Biaxial strain in the (0001) plane and the mean nearest-neighbour distance of Ga2TeSe (R3m)

This section asks one question. What biaxial strain in the (0001) plane gives Ga2TeSe (R3m) a mean nearest-neighbour distance of 2.4733 Å, within 0.0010 Å? Runs with LDA in CP2K 2026.2 settle it. The available settings are -3.6, -2.4, -1.2 and 0 %. No others can be used.

First, a run at 0 %. It gives 2.4805 Å. The value so far is too high. It is known that stretching a crystal usually moves its atoms apart. The next run therefore used -2.4 % and gave 2.4653 Å. A straight line through the last two runs reaches the target at about -1.1 %. The nearest available setting is -1.2 %. It gives 2.4728 Å. This is close enough to the target of 2.4733 Å. The search stops here.